Using PET-OMAD-S in UPET 0.3.1, we search 12 crystals of space group P-4m2 for one with a maximum zone-centre phonon frequency without LO shift of 654.1 cm⁻¹, allowing a deviation of 10.0 cm⁻¹. Candidates are calculated one at a time.

The volume per atom of each candidate is known from earlier calculations and is listed below.

```
candidate,volume per atom (Å³)
GeSn3,31.6
Al6BiSb5,29.6
AlIn3Sb4,33.1
GaIn3P4,24.0
Si3C,14.6
TaGe2Pb,28.4
MgZnTe2,30.6
KTiCuN2,15.5
Ca6As2Br3Cl3,27.5
AlInP2,22.8
Cd3HgTe4,34.4
HgCdSe2,28.5
```

In earlier results for crystals of space group P-4m2, the volume per atom and the maximum zone-centre phonon frequency without LO shift mostly move in opposite directions, so a larger volume per atom points to a lower maximum zone-centre phonon frequency without LO shift. This guides the choice. We begin with Ca6As2Br3Cl3. Its maximum zone-centre phonon frequency without LO shift comes out as 236.1 cm⁻¹. The value falls short of the target, so we go to a smaller volume per atom. For KTiCuN2 (volume per atom 15.5 Å³), the result is 541.7 cm⁻¹. Since the result is below the target, we look for a smaller volume per atom. Si3C, at 14.6 Å³, gives 649.6 cm⁻¹. That is close enough to 654.1 cm⁻¹, and the search among the crystals is complete.